Screening single layers for a given minimum direct gap

We searched 13 single layers for one with a minimum direct gap of 0.805 eV, to within 0.200 eV. Candidates were calculated one after the other with r2SCAN+rVV10 in the unnamed code. Below, the candidates are listed together with their mean nearest-neighbour distance from earlier calculations.

```
candidate    mean nearest-neighbour distance (Å)
BN                                          1.44
PbSeO3                                      1.82
BP                                          1.85
CrWO6                                       1.70
LaBiI2O2                                    2.72
Y2GeI2                                      2.99
GeSnO2                                      2.03
MoTe2                                       2.72
BSb                                         2.14
BAs                                         1.94
Bi3SbTe5Se                                  2.97
MgGeSn2O4                                   2.01
SnSb2Te2Se2                                 2.90
```

Among single layers, a larger mean nearest-neighbour distance mostly goes with a smaller minimum direct gap, according to earlier results. This guides which candidate to try next. A first calculation for GeSnO2 gives 2.953 eV. This is too high, so the next candidate should have a larger mean nearest-neighbour distance. We chose LaBiI2O2, with a mean nearest-neighbour distance of 2.72 Å, which gives 2.463 eV. Too high a value calls for a larger mean nearest-neighbour distance. The next candidate is Y2GeI2, at 2.99 Å, and it gives 0.817 eV. With this result, the crystal is identified after three runs.